Target minimum direct gap for MgGeO3 (P4mm): scan of pressure

Calculations with PBE+D3(BJ) in VASP 6.6.1 determine the pressure that brings the minimum direct gap of MgGeO3 (P4mm) to 2.484 eV within 0.005 eV. Of all settings, only 0, 0.5, 1 and 1.5 GPa can be used for runs.

First run at 0 GPa gives 2.414 eV. The first run used the extreme setting, and its value was too low, so only settings on one side remain. Next is 1 GPa, giving 2.487 eV. The search is complete after two runs, as this result lies within tolerance. Exactly 2.484 eV lies at about 0.959 GPa, interpolated between runs.